Which of 10 crystals with the antifluorite structure has a minimum optical phonon frequency of 192.95 cm⁻¹, within 6.00 cm⁻¹? We calculated the minimum optical phonon frequency with PBE in GPAW, one candidate at a time.

Earlier calculations provide the volume per atom for all candidates. The table lists them.

| candidate | volume per atom (Å³) |
|---|---|
| Mg2Sn | 26.227 |
| Ag2Se | 22.316 |
| Ru2P | 14.242 |
| Ir2P | 14.538 |
| Be2Sn | 16.363 |
| Na2S | 23.535 |
| Fe2Ni | 13.845 |
| Cu2Te | 19.616 |
| Hg2Sn | 29.623 |
| Hg2Pt | 23.089 |

For crystals with the antifluorite structure, earlier results show that the minimum optical phonon frequency is mostly lower where the volume per atom is larger. The search made use of this.

Ag2Se was calculated first. It gives 38.89 cm⁻¹. The value is too low. The next candidate, Fe2Ni, has a smaller volume per atom of 13.845 Å³ and gives 189.33 cm⁻¹. Its value matches 192.95 cm⁻¹ within the tolerance, so this crystal is the one we looked for.